At which biaxial strain in the (001) plane does the volume per atom of CoSi2 (fluorite) come to 13.06 Å³, within 0.02 Å³? I answered this with PW91 calculations in SIESTA 5.4.2. Runs can be done at -2, -1, 0, +1 and +2 % and at no other setting.

I began with a run at 0 % and got 12.97 Å³.

The value so far is too low. Since stretching a crystal usually gives it more volume, I moved to +1 %, which gave 13.07 Å³. Since this lies within the tolerance, no further runs were needed. The search took two runs in total.